## Searching crystals that contain lead for a wanted band gap

This search asks which of 8 crystals that contain lead reaches a band gap of 0.949 eV, within 0.070 eV. We use rev-vdW-DF2 in VASP 6.6.1 and calculate one candidate at a time.

Earlier calculations already give the formation energy of each candidate, as listed in the following table.

```
candidate	structure	formation energy (eV/atom)
Ag2PbPI	P3m1	-0.15
Pb4SeS3	Imm2	-0.60
SnPbI4	P2/m	-0.88
CdSnPbTe4	R3m	-0.22
LaTaPb2O6	Pmm2	-2.42
Si6Ge2PbC5	R3m	0.38
GePbSeC	P3m1	0.36
Si4Ge4PbC	R3m	0.40
```

A useful guide here comes from earlier results for crystals that contain lead. In these, a higher formation energy is mostly found together with a smaller band gap, and we chose candidates accordingly.

We start with GePbSeC. Its band gap is 0.000 eV. That lies below the target, so we move to SnPbI4, which has a lower formation energy of -0.88 eV/atom. The calculation gives 1.847 eV. A linear estimate from the last two results points to a formation energy of roughly -0.28 eV/atom. Among the crystals not yet calculated, CdSnPbTe4 is nearest at -0.22 eV/atom, and we obtain 0.000 eV. The last two results define a straight line, which meets the target at a formation energy of about -0.56 eV/atom. Of the remaining candidates, Pb4SeS3 with -0.60 eV/atom is nearest to this, and it gives 0.942 eV. With this result the crystal meets the requirement, and the search stops.